**Search over the pressure for a target mean nearest-neighbour distance of Ta2O5 (Cmmm)**

The question was at which pressure Ta2O5 (Cmmm) would have a mean nearest-neighbour distance of 1.9209 Å, to within 0.0007 Å. Calculations with LDA in Quantum ESPRESSO 7.5 were used to answer it. For this question, the available settings were 0, 1.5, 3, 4.5 and 6 GPa, and each run used one of these values.

A first run was made at 6 GPa. It gave 1.9096 Å. At this point the value was too low. From physics, pressure usually brings the atoms closer together. Following this, 3 GPa was run next and gave 1.9168 Å. A linear estimate from the last two runs put the target at about 1.3 GPa. The closest setting available was 1.5 GPa, and the run there gave 1.9206 Å. As this was close enough to 1.9209 Å, the search was finished.